The task: find the biaxial strain in the (001) plane at which FePt3 (Cmmm) has a density of 16.9 g/cm³, within 0.1 g/cm³. We use PET-OMat-S in UPET for each run. The calculations can be done at 0, +1.5, +3 and +4.5 %. No other settings are available.

Our first setting is 0 %. It gives 17.9 g/cm³. With the value too high, we look to what we know: stretching a crystal usually lowers its density. This points to +3 %, which gives 17.2 g/cm³. A straight line through the last two runs reaches the target at about +4.3 %. The nearest available setting is +4.5 %. It gives 16.9 g/cm³. That falls within the tolerance. We are done after three runs.